Finding the strain along [001] under uniaxial stress at which NaZn2Ge2 (I4/mmm) reaches a chosen transverse strain

For NaZn2Ge2 (I4/mmm), the question is what strain along [001] under uniaxial stress gives a transverse strain of −0.239 %, within 0.050 %. Runs at different settings were calculated in the unnamed plane-wave code with PBEsol. It should be kept in mind that runs are possible only at -2, -1, +1 and +2 %.

At −1 %, the first calculation gives 0.271 %. The current result is too high. From physics it is known that a crystal that is stretched in one direction usually shrinks across it. Following this, the next run used +2 % and gave −0.456 %.

Following a straight line through the last two points, the target should be reached at about +1.1 %. At +1 %, the closest setting available, the result is −0.241 %. This meets the target of −0.239 % within the tolerance, and the search ends.